The question addressed here is which of 14 crystals that contain indium reaches a minimum direct gap of 4.07 eV, with a tolerance of 0.10 eV. It is answered by calculating the minimum direct gap with LAK in VASP 6.6.1, candidate by candidate. All structures used here were previously relaxed with PBEsol. The values of the mean atomic mass, known beforehand for all candidates, are given in the table below.

| candidate | structure | mean atomic mass (u) |
|---|---|---|
| GaIn2P3 | P3m1 | 65.4 |
| HfIn2GeO7 | Cm | 53.9 |
| Al2InAs3 | I-4m2 | 65.6 |
| Y3ScAl4In4N12 | P3m1 | 43.6 |
| Ba2In2O5 | Ima2 | 64.9 |
| In3Sb2As | I-4m2 | 110.5 |
| ScGaInN3 | P3m1 | 45.3 |
| Y2AlInN4 | R3m | 47.0 |
| GaIn7N8 | P3m1 | 61.6 |
| In2Te3 | P6_1 | 122.5 |
| Al2GaInSb4 | Cm | 90.7 |
| GaInBP3 | P3m1 | 48.0 |
| Sc2Al3In3O12 | R3 | 35.4 |
| LaSc2InO6 | R32 | 44.0 |

For crystals that contain indium, previous results show a tendency for the minimum direct gap to be smaller where the mean atomic mass is higher. This is used to guide the search.

1. For the first candidate, ScGaInN3, the calculation yields 2.61 eV.
2. With the value too low, Sc2Al3In3O12 is chosen next for its lower mean atomic mass of 35.4 u. The calculation returns 4.13 eV.

This crystal therefore meets the target of 4.07 eV within the tolerance and is the one sought.